## Target transverse speed of sound in crystals that contain caesium

Goal: a transverse speed of sound of 1.212 km/s, within 0.030 km/s, among 11 crystals that contain caesium. Method optB88-vdW, program CP2K, one crystal per run.

Known values of volume per atom from previous calculations, per candidate:

```
candidate          volume per atom (Å³)
Cs3RbH4 (Pm-3m)                  30.775
CsSnICl2 (P4/mmm)                40.157
CsRbICl (P4mm)                   47.452
CsRb3H4 (Pm-3m)                  28.072
CsBiS2 (R-3m)                    31.283
CsSnI2Cl (P4/mmm)                44.734
CsLaTe2 (R-3m)                   43.626
Cs2SnI6 (Fm-3m)                  45.422
Cs2PtI6 (Fm-3m)                  42.200
Cs2HfI6 (Fm-3m)                  44.404
CsGeI2Br (Pmmm)                  40.063
```

For crystals that contain caesium, earlier results give a trend: where the volume per atom is larger, the transverse speed of sound is mostly lower. The choice of candidates follows this.

Began with Cs3RbH4, which gives 1.594 km/s. Too high, so the search moves to a larger volume per atom. CsGeI2Br, with 40.063 Å³, gives 1.464 km/s. Above target. The next candidate, Cs2SnI6, has a larger volume per atom of 45.422 Å³ and returns 1.150 km/s. A line through the last two points gives volume per atom near 44.364 Å³. Cs2HfI6, at 44.404 Å³, is nearest. Result 1.186 km/s. This crystal fits. No further candidates checked.